# Finding the biaxial strain in the (11-20) plane at which SiC (P6_3mc) reaches a set band gap

At which biaxial strain in the (11-20) plane does the band gap of SiC (P6_3mc) reach 1.64 eV, within 0.02 eV? WC calculations in ABINIT answer this. Structures come from a prior relaxation with r2SCAN. The accessible settings are limited to 0, +1, +2 and +3 %.

At 0 %, the first run yields 1.95 eV. Starting from an end of the range gave a value that was too high. All remaining settings lie on one side, and +2 % is next. The result is 1.74 eV. A straight line through the last two runs reaches the target at about +3.0 %. The nearest available setting, +3 %, gives 1.65 eV. The value falls within the tolerance, and no further runs are needed.